Target effective electron mass within crystals that contain arsenic

Using LAK in VASP, candidates from 12 crystals that contain arsenic are calculated in turn to find an effective electron mass of 0.176 mₑ, within 0.020 mₑ. Geometries come from an earlier relaxation with r2SCAN. Band gap of each candidate, from earlier calculations:

```
candidate    structure  band gap (eV)
Al4Sb3As          Amm2           1.10
Cs2RbAsBr6       Fm-3m           3.23
Cs3SbAsI9         P3m1           1.58
Sr3AlAs3          Cmce           1.46
Al8As5P3            P2           2.13
In5SbAs3P           Cm           0.43
B5Sb3As2          Imm2           1.09
AlIn5As6            Cm           0.87
Ga3In3Sb5As         Cm           0.34
Al5InSb4As2       P3m1           0.97
GaIn2AsP2           Cm           1.34
Sc4AsN3             Cm           1.63
```

For crystals that contain arsenic, earlier calculations found a larger effective electron mass mostly where the band gap is larger. The next candidate is picked on that basis. A first calculation for Cs2RbAsBr6 gives 0.511 mₑ. Since the value is too high, Al8As5P3 is tried next for its smaller band gap of 2.13 eV. It gives 0.334 mₑ. Following a straight line through the last two results, a band gap of about 1.15 eV should fit. Al4Sb3As, with 1.10 eV, is the nearest remaining and gives 0.179 mₑ. Close enough to 0.176 mₑ, so this crystal is the one looked for.